# Choosing among crystals of space group P4/mmm that contain rhodium by density of states near the Fermi level

The task is to find, among 14 crystals of space group P4/mmm that contain rhodium, one with a density of states near the Fermi level of 0.390 states/eV per atom within 0.020 states/eV per atom. Candidates are calculated one after another using r2SCAN in VASP 6.6.1.

The table below lists the mean nearest-neighbour distance of every candidate, taken from earlier calculations.

| candidate | mean nearest-neighbour distance (Å) |
|---|---|
| Al2PtRh | 2.61 |
| Al4CuRh | 2.53 |
| In2Rh | 2.75 |
| Al2CuRh | 2.57 |
| Al2NiRh | 2.52 |
| Al4CoPtRh2 | 2.54 |
| VRh | 2.65 |
| Co2RhW | 2.59 |
| TaRh | 2.79 |
| TaRh6W | 2.71 |
| In6Rh | 2.90 |
| TiAlRh2 | 2.64 |
| NbRh | 2.79 |
| TaNbRh6 | 2.74 |

To guide the choice, we rely on earlier results for crystals of space group P4/mmm that contain rhodium: where the mean nearest-neighbour distance is larger, the density of states near the Fermi level is mostly higher as well. We start with TaNbRh6. Its density of states near the Fermi level is calculated to be 0.490 states/eV per atom. The value lies above the target, and the next choice is therefore TaRh6W, with a smaller mean nearest-neighbour distance of 2.71 Å. Its result is 0.572 states/eV per atom. Against expectation, the result for TaRh6W is further from the target. This shows that the mean nearest-neighbour distance alone does not determine the outcome. We continue the search. To bring the value down, we pick a crystal with a smaller mean nearest-neighbour distance: Al2PtRh, at 2.61 Å. This gives 0.383 states/eV per atom. The target of 0.390 states/eV per atom is met within the tolerance, so this is the crystal we wanted.